Using GPAW with PBE, several runs were made to find the strain along [0001] under uniaxial stress at which Hg2TeSe (R3m) has a density of 7.42 g/cm³, allowing a difference of 0.01 g/cm³. No settings other than -2, -1, 0, +1 and +2 % can be used in the calculations.

Starting at 0 %, the calculated value is 7.49 g/cm³. The current result is too high. From physics it is known that stretching a crystal usually lowers its density. Following this, the next run used +1 % and gave 7.45 g/cm³.

A linear estimate from the last two runs gives about +1.8 %. The next run is therefore made at +2 %, the nearest available setting, and gives 7.42 g/cm³. This meets the target of 7.42 g/cm³ within the tolerance, and the search ends.

Below, the runs are shown together in one table, in the same order as they were carried out.

<table>
<tr><th>strain (%)</th><th>density (g/cm³)</th></tr>
<tr><td>0</td><td>7.49</td></tr>
<tr><td>1</td><td>7.45</td></tr>
<tr><td>2</td><td>7.42</td></tr>
</table>